### Matching a wanted mean nearest-neighbour distance within a set of crystals of two elements

Here we search 12 crystals of two elements for a mean nearest-neighbour distance of 2.51 Å, allowing 0.05 Å. The calculations use r2SCAN in GPAW and treat one candidate at a time.

Below, the candidates are listed with their mean atomic mass, which we know beforehand.

| candidate | mean atomic mass (u) |
|---|---|
| KW3 (Fm-3m) | 147.7 |
| AlIn3 (Cu3Au type) | 92.9 |
| Si7Sn5 (Cm) | 65.8 |
| SnO2 (P6_222) | 50.2 |
| GeSe2 (P3_121) | 76.9 |
| TlO (I4/mmm) | 110.2 |
| Cu2O (Pn-3m) | 47.7 |
| BaSr (P4/mmm) | 112.5 |
| ScBe5 (P6/mmm) | 15.0 |
| Ge7Sn5 (C2) | 91.8 |
| ZnCo (CsCl type) | 62.2 |
| ZrCu (CsCl type) | 77.4 |

Earlier results for crystals of two elements show that those with a higher mean atomic mass mostly have a larger mean nearest-neighbour distance. We use this to guide the choice of candidates.

1. The calculation for Cu2O comes first and gives 1.85 Å.
2. Since the value is too low, the next candidate should have a higher mean atomic mass. We take ZrCu, with 77.4 u, which gives 2.82 Å.
3. The last two results give a linear estimate. The target should lie at a mean atomic mass of about 67.9 u. Among those left, Si7Sn5 is closest at 65.8 u. It yields 2.47 Å.

This crystal is the one we were looking for, so the search ends here.